# Searching among crystals of space group Pmmm for a given Fermi velocity

We look among 9 crystals of space group Pmmm for one with a Fermi velocity of 2.53 ×10⁵ m/s, within 0.06 ×10⁵ m/s. The candidates are calculated one after the other with TPSS, using VASP 6.6.1. Previous calculations provide the volume per atom of each candidate, and the table below gathers them together.

```
candidate,volume per atom (Å³)
CoNiIrMo,12.59
TiNbAl2,16.25
TiAl2Mo,15.45
TiCoNiIr,12.46
NbCoNiIr,13.14
CoNiIrW,12.57
TaCoNiIr,13.04
TiAl2W,15.47
MnNiPdPt,13.56
```

Among crystals of space group Pmmm, a larger volume per atom has mostly gone together with a higher Fermi velocity in earlier results, and this is used to choose among the candidates.

The first candidate is NbCoNiIr, whose Fermi velocity comes out as 3.30 ×10⁵ m/s.

Since the value exceeds the target, the next candidate should have a smaller volume per atom. This is CoNiIrW, at 12.57 Å³, which yields 2.53 ×10⁵ m/s.

This is the crystal that was sought, so the search stops after two runs.